Which crystal fits? A target mean nearest-neighbour distance among crystals of space group P-4m2

We search 14 crystals of space group P-4m2 for a mean nearest-neighbour distance of 2.1184 Å, within 0.0300 Å. Each candidate needs its own calculation. These use SevenNet-0 in SevenNet 0.13.0.

The table below lists the candidates with their known mean atomic mass.

```
candidate   mean atomic mass (u)
Si3Sn                         51
Si3Ge                         39
BiSbO4                        66
Si3GeO8                       24
Fe2Co3Au3                    110
ZrGeO4                        38
TiCo3Rh3W                     90
MgCdS2                        50
KVCuN2                        36
Al2Co2NiCu                    49
HfTi3O8                       38
Be2TeSe                       56
KMnCuN2                       37
In2O3                         56
```

Among crystals of space group P-4m2, a higher mean atomic mass mostly goes with a larger mean nearest-neighbour distance. This is known from earlier results. It guides the choice of candidates.

We begin with TiCo3Rh3W, which gives 2.6052 Å. This is too high. So we pick a crystal with a lower mean atomic mass: Al2Co2NiCu, with 49 u. It gives 2.3569 Å. Too high. We move to a lower mean atomic mass and choose KVCuN2 (36 u). The result is 2.1354 Å. This is the crystal we were looking for. The search stops here.